## Finding the biaxial strain in the (0001) plane at which RbKSn2O3 (R-3m) reaches a target band gap

The aim of this numerical experiment is to find the biaxial strain in the (0001) plane at which the band gap of RbKSn2O3 (R-3m) reaches 1.049 eV, within 0.005 eV, using PBE calculations in ABINIT. As a preliminary step, the crystal structures had been relaxed with PBEsol, and these structures were then used unchanged. Within the present set of calculations, the setting can take only the values -1, -0.5, 0, +0.5 and +1 %, and values in between are not accessible.

At 0 %, the starting point of the search, the result is 1.004 eV. The result lies below the target. One run alone does not reveal the direction in which to move, so we try -1 % next and obtain 0.958 eV. Fitting a straight line to the last two results suggests a setting of about +0.98 %. The run at +1 %, which is closest to this estimate, gives 1.049 eV. With this value inside the tolerance, the search is complete after three runs.